The aim of this part of the work was to locate the pressure for which the minimum direct gap of ZnSe (zinc blende) equals 2.600 eV within a tolerance of 0.010 eV. The calculations were carried out with HSE06@PBE in GPAW 26.7.0. The geometries underlying these results were relaxed with PBEsol in a preceding step. Since runs are possible only at 0, 1, 2 and 3 GPa, the answer is restricted to these values.

Starting at 0 GPa, we obtain 2.392 eV. With the first run at the edge of the range giving too low a value, the search could continue in one direction only, and the run at 2 GPa then gave 2.534 eV.

From a linear estimate through the previous two runs, the target should lie at about 2.9 GPa. The closest setting that can be used is 3 GPa, and it gives 2.600 eV. This is close enough to the target of 2.600 eV to fall within the tolerance, which ended the search.